## Adjustment of biaxial strain in the plane normal to [001] to set the shortest interatomic distance of Ca3SiO (Imma)

The shortest interatomic distance of Ca3SiO (Imma) was to be brought to 2.26 Å, within 0.01 Å, by choice of the biaxial strain in the plane normal to [001]. The runs used PBEsol in the unnamed code. Runs were possible only at the following settings: -3.7, -2.27, 0 and +1.72 %.

The search began at 0 %, which gave 2.34 Å. Because stretching a crystal usually moves its atoms apart and the value so far was too high, the setting -2.27 % was tried next. It gave 2.29 Å. From the last two runs, a linear estimate pointed to about -3.6 %. At -3.7 %, the nearest setting available, the result was 2.26 Å. This was within the tolerance, and the search ended after three runs.